Goal: among 11 crystals of space group Fm-3m that contain chlorine, find one whose density is 2.67 g/cm³ within 0.06 g/cm³. Method: PBEsol calculations in GPAW, one candidate after another. The mean atomic mass is known for all candidates and is given below.

```
candidate   mean atomic mass (u)
HfNbCl6                    60.51
Cs2YAgCl6                  67.53
K3MoCl6                    42.59
Cs2NaInCl6                 61.63
Cs3GaCl6                   68.12
Li6ZnCl8                   26.04
Ag2SnCl6                   60.79
ZrNbCl6                    49.60
Cs2SnPbCl6                 80.44
Na2SnCl6                   41.93
TiNbCl6                    44.18
```

For crystals of space group Fm-3m that contain chlorine, earlier results give a useful rule: when the mean atomic mass is higher, the density is mostly higher too. The choice below follows this rule. Starting with Cs2SnPbCl6, we obtain 3.90 g/cm³. Too high. Following the rule of thumb, we pick ZrNbCl6, with a lower mean atomic mass of 49.60 u. The result is 2.85 g/cm³. Linear estimate from the last two results: mean atomic mass about 44.31 u. The nearest remaining candidate, TiNbCl6 at 44.18 u, gives 2.72 g/cm³. This matches the target of 2.67 g/cm³ within the tolerance, so this crystal is the one we are looking for.